The target is a band gap of 0.93 eV for Ge2SnN4 (R3m), with a tolerance of 0.01 eV. We vary the shear strain between [1-100] and [11-20] and compute each setting with PBEsol in Quantum ESPRESSO 7.5. Runs are possible only at 0, +1.2, +2.4 and +3.6 %, and the search therefore stays within this set.

Starting at +1.2 %, we find 1.00 eV. Too high. A single run gives no direction, so we add a run at 0 %, which yields 1.02 eV.

The direction is wrong. We switch to the other side with a run at +3.6 %, which yields 0.93 eV. This is close enough to the target of 0.93 eV, and the protocol ends after three runs.

All runs from this protocol appear below, in the order we carry them out.

```
strain (%)	band gap (eV)
1.2	1.00
0	1.02
3.6	0.93
```